**Determining the thickness of a film with (11-20) faces needed for a given surface energy of Si3C (R3m)**

Here the aim is to adjust the thickness of a film with (11-20) faces until the surface energy of Si3C (R3m) comes within 0.01 J/m² of 1.00 J/m². Each run is a calculation with PET-MAD-S 1.6 in UPET. In the present case, a calculation can be run at 4.9, 6.6, 8.2 and 9.9 Å only.

Our starting point is 6.6 Å, which gives 1.05 J/m². So far the result is too high. To find out which direction lowers it, we try 4.9 Å and obtain 1.21 J/m². That step moved away from the target. The next run is therefore on the other side, at 8.2 Å, and gives 1.00 J/m². This lies within the tolerance, and we stop the search at this point.